At which pressure does the lattice parameter c of ZnSn4Se5 (I4/mmm) reach 28.6419 Å, within 0.0400 Å? PBEsol calculations in SIESTA answer this. Calculations are available only at 0, 1.5, 3 and 6 GPa.

At 0 GPa, the starting point, the result is 29.1128 Å. The value so far is too high. Since pressure usually shortens the lattice parameters, the next run uses 3 GPa, which gives 28.6528 Å. This meets the target: at 3 GPa the result is 28.6528 Å, after two runs.